### Choosing the strain along [001] under uniaxial stress for a set volume per atom in FeCo (Cmmm)

The task is to find the strain along [001] under uniaxial stress at which FeCo (Cmmm) has a volume per atom of 11.09 Å³, within 0.01 Å³. The calculations use PBEsol in GPAW 26.7.0. Results can be obtained at 0, +0.75, +1.5 and +2.25 % only.

The first run is at 0 % and gives 11.03 Å³. So far the value is too low. It is known that stretching a crystal usually gives it more volume. This points to +1.5 % as the next setting. The result is 11.10 Å³. This is within the tolerance of the target. The search ends with two runs in total. The runs, interpolated, place exactly 11.09 Å³ near +1.286 %.